The longitudinal speed of sound as a criterion for choosing among crystals of two elements

Which of 14 crystals of two elements has a longitudinal speed of sound of 5.982 km/s, within 0.200 km/s? The longitudinal speed of sound is calculated for one candidate at a time with r2SCAN in GPAW.

Previous calculations supply the volume per atom for all candidates. They are listed below.

| candidate | volume per atom (Å³) |
|---|---|
| Si3As4 (P-43m) | 21.652 |
| LaSe (rock salt) | 28.430 |
| Li2S (Pnma) | 14.539 |
| SrSe (rock salt) | 30.852 |
| YAl2 (cubic Laves) | 20.171 |
| ZrAl (P4/mmm) | 19.199 |
| NaI (rock salt) | 33.819 |
| TiGa (P4/mmm) | 15.486 |
| SrPb2 (CdI2 type) | 35.011 |
| Au2Se (Pn-3m) | 28.571 |
| CdSe (zinc blende) | 28.734 |
| HgS (P3_221) | 24.925 |
| Cu2S (Pn-3m) | 19.725 |
| SnC (P6_3mc) | 15.961 |

Among crystals of two elements, a larger volume per atom has in earlier results mostly gone together with a lower longitudinal speed of sound. The search draws on this tendency. For LaSe, the first candidate, the calculation yields 4.327 km/s. This is too low, so a crystal with a smaller volume per atom comes next. It is Si3As4, with a volume per atom of 21.652 Å³, and it gives 5.511 km/s. A linear estimate gives a volume per atom of about 18.956 Å³ for the target. Of the candidates left, ZrAl lies closest, at 19.199 Å³. It gives 6.104 km/s. The tolerance is satisfied. The search ends with this crystal.